Our task is to find the thickness of a film with (001) faces at which YSc2N3 (Cmcm) has an electron affinity of 2.768 eV, within 0.030 eV. We shall do this by running r2SCAN calculations in VASP. You cannot pick any setting you like, though. A run can be carried out at 4.7, 7, 9.3 and 11.7 Å only.

At 4.7 Å, the first run comes out at 2.142 eV. Our first run sat at one end of the range of settings, and the value it gave was too low. The only way forward is towards the other end, so we try 9.3 Å next and obtain 2.786 eV. This is within the tolerance, so the search ends here.